Matching a target band gap within crystals that contain potassium

We search 11 crystals that contain potassium for one with a band gap of 4.8 eV, within 0.2 eV, and calculate the band gap with PBE in Quantum ESPRESSO for one candidate at a time.

The candidates and their formation energies, known from earlier calculations, appear in the table.

| candidate | structure | formation energy (eV/atom) |
|---|---|---|
| K2InAuI6 | P4/mmm | -0.84 |
| K2TiF6 | P-3m1 | -3.26 |
| KBr | CsCl type | -1.77 |
| K2AlAuI6 | P4/mmm | -0.88 |
| K2LiP | Cmcm | -0.40 |
| KHgSb | P6_3/mmc | -0.37 |
| K4VSbO6 | P3 | -1.69 |
| KLiTa2O6 | R32 | -2.62 |
| KPbCl3 | cubic perovskite | -1.46 |
| KLaRu2Se6 | P4/mmm | -0.59 |
| Cs3K2Cl5 | P4/mmm | -1.94 |

The choice follows a trend from earlier results for crystals that contain potassium: where the formation energy is higher, the band gap is mostly smaller.

The search begins with KBr. Its band gap is 3.9 eV.

To bring the value up, we take Cs3K2Cl5, a crystal with a lower formation energy of -1.94 eV/atom. The result is 4.9 eV.

This crystal meets the criterion, and the search closes.